We look for the share of As replaced by Sb that gives Al3Ga4InAs8 (Pm) a lattice parameter b of 4.089 Å, within 0.020 Å, using PET-OMat-S calculations in UPET. The available runs cover 0, 12.5, 50, 75 and 100 % and nothing in between.

The first run, at 12.5 %, gives 4.145 Å. That is too high, and a single run does not show which way to go, so a second run follows at 0 %. It gives 4.101 Å. With the target reached within the tolerance, no further runs are needed. In total the search took two runs.